Picking a crystal by its net spin moment per atom from among crystals of four elements

Among 10 crystals of four elements, I looked for a net spin moment per atom of 0.21 μB to within 0.02 μB, calculating one candidate at a time with r2SCAN in GPAW.

Earlier calculations already give the volume per atom of each candidate, and I have collected them in the table below.

```
candidate    structure  volume per atom (Å³)
TaNb2Cr3N6        P31m                11.834
TaVFe2O8          Amm2                12.443
MnGaSe2I          P2/m                27.284
Ba2MnMoO6        Fm-3m                13.810
Sr2ZrRuO6       P4/mmm                13.216
FeCu2SnS4         Fmm2                19.773
CoNi2Pt3Si3      I-4m2                14.493
CaRu2PbO6        I-42m                11.887
TaCrWN3           P3m1                10.088
MnZnC2O6           R-3                 9.822
```

To pick the next candidate, I leaned on a pattern seen in earlier results for crystals of four elements: where the volume per atom is larger, the net spin moment per atom is mostly smaller.

The search opens with FeCu2SnS4, whose net spin moment per atom turns out to be 0.00 μB.

Falling short of the target, I turned to a crystal with a smaller volume per atom, CoNi2Pt3Si3 at 14.493 Å³. It gives 0.16 μB.

Fitting a straight line to the last two results suggests a volume per atom of about 12.843 Å³. The nearest remaining candidate, Sr2ZrRuO6 with 13.216 Å³, gives 0.21 μB.

So this is the crystal the search was meant to find.